The aim is to find the number of layers at which GeS (Pnma) has a band gap of 1.54 eV, within 0.02 eV. Method: LDA in GPAW. Atomic positions and cells were first relaxed with rev-vdW-DF2. Runs are possible only at the following settings: 1, 2, 3 and 5 layers.

Starting at 3 layers gives 1.27 eV.

This falls short of the target. To find the direction, a second run is made at 5 layers. The result is 1.17 eV.

Moving the other way, to 2 layers, gives 1.37 eV, after the last step led away from the target.

Right direction, too short a step. The next run goes on to 1 layer and gives 1.53 eV.

The result lies within the tolerance, so no further run is needed.